Screening of crystals of space group Pbcn for a prescribed shear modulus

The shear modulus is calculated with MACE-MPA-0 in MACE for one candidate at a time, until one of 10 crystals of space group Pbcn gives 26.4 GPa within 3.0 GPa.

Earlier calculations give the following values of mean nearest-neighbour distance for the candidates.

\begin{tabular}{lr}
\hline
candidate & mean nearest-neighbour distance (Å) \\
\hline
Al2O3 & 1.8736 \\
NbAlO4 & 1.9050 \\
ScTaO4 & 1.9824 \\
Ga2O3 & 1.9596 \\
SnO2 & 2.0626 \\
YTaO4 & 1.9988 \\
Y2O3 & 2.2494 \\
ZnTe2O5 & 1.9398 \\
Y2S3 & 2.7125 \\
In2O3 & 2.1689 \\
\hline
\end{tabular}

Among crystals of space group Pbcn, a larger mean nearest-neighbour distance has mostly been found together with a lower shear modulus in earlier calculations, and the search is guided accordingly.

The search starts with SnO2, for which 82.3 GPa is obtained. Since the value is too high, Y2O3 is calculated next for its larger mean nearest-neighbour distance of 2.2494 Å. The result is 62.8 GPa. The result is too high. Y2S3, whose mean nearest-neighbour distance is larger at 2.7125 Å, follows and gives 24.8 GPa. The search among the crystals ends here, since this one fulfils the condition.